The aim is the share of C replaced by N giving HfC (rock salt) a mean nearest-neighbour distance of 2.301 Å, within 0.004 Å, found by CHGNet 0.3.0 calculations in the chgnet package. Results are available solely for 0, 25, 50, 75 and 100 %.

Initially, at 100 %, the value is 2.266 Å.

With the first run at the end of the range already too low, the remaining candidates lie on one side. Of these, 50 % comes next and gives 2.288 Å.

A linear estimate places the target at about 20 %. The run at the nearest setting, 25 %, yields 2.310 Å.

Neither 25 % nor 50 %, adjacent among the available settings, gives a result within the tolerance of the target value, although the target of 2.301 Å lies between them. The best available is 25 %, at 2.310 Å. The straight line joining the two results meets the target at about 35 %.